Picking from crystals of two elements by volume per atom

Which of these 14 crystals of two elements reaches a volume per atom of 24.9 Å³ within 1.0 Å³? Running them in turn with PBE in VASP.

Mean atomic mass for all candidates, known beforehand:

```
candidate	structure	mean atomic mass (u)
W2C3	P1	80.74
Na2H3	P4/mmm	9.80
Sn2S	antifluorite	89.83
NaHf	rock salt	100.74
Sn2Sb3	R-3c	120.54
Hf2B3	Pm-3m	77.88
Pb3Bi2	Pm-3m	207.91
CoPb	CsCl type	133.07
HfRh3	Cu3Au type	121.81
SiO2	I4_122	20.03
Li4C	P4/nmm	7.95
NbBr3	Fm-3m	83.15
BF	P4/mmm	14.90
Cs3Nb	Cu3Au type	122.91
```

Among crystals of two elements, earlier results link a higher mean atomic mass to a larger volume per atom in most cases. The choice follows this.

1. Run 1 is Sn2Sb3. Its volume per atom comes out at 35.0 Å³.
2. Over target, so lower mean atomic mass next. Candidate Hf2B3, mean atomic mass 77.88 u. Result: 14.7 Å³.
3. From the last two results, a straight line points to a mean atomic mass of about 99.32 u. Ran NaHf (100.74 u): 25.1 Å³.

This is the crystal we were looking for. The search ends.